Searching films that contain scandium for a given minimum direct gap

Among 11 films that contain scandium, we look for one with a minimum direct gap of 3.56 eV ± 0.08 eV. Candidates are calculated one by one with PBEsol in VASP. The mean nearest-neighbour distance of each candidate is known from earlier calculations and listed below.

| candidate | crystal structure | film | mean nearest-neighbour distance (Å) |
|---|---|---|---|
| Sc5InN6(100) | C2/m | 9.5 Å | 2.12 |
| ScAlO3(001) | Pnma | 9.8 Å | 1.91 |
| ScCuS2(11-20) | P3m1 | 5.6 Å | 2.28 |
| Sc2S3(010) | C2/m | 16.4 Å | 2.50 |
| Sc2GaN3(10-10) | P-3m1 | 8.1 Å | 2.02 |
| ScAlAsP(100) | Pmn2_1 | 6.1 Å | 2.41 |
| Sc2GaInO6(10-10) | P-3m1 | 8.7 Å | 2.03 |
| Sc2AlN3(001) | Immm | 13.7 Å | 2.09 |
| YSc2In3N6(100) | C2/m | 20.9 Å | 2.26 |
| ScGa2InO6(10-10) | P-3m1 | 8.6 Å | 1.95 |
| ScGa3O6(0001) | – | 9 Å, Sc at the surface | 1.92 |

The choice uses a trend from earlier results for films that contain scandium: where the mean nearest-neighbour distance is larger, the minimum direct gap is mostly smaller.

For ScCuS2(11-20), the first candidate, the minimum direct gap is 1.07 eV. The result is below the target. A smaller mean nearest-neighbour distance is needed, so ScAlO3(001) (1.91 Å) comes next and gives 3.60 eV. With this result the target 3.56 eV is met, and this crystal is the answer.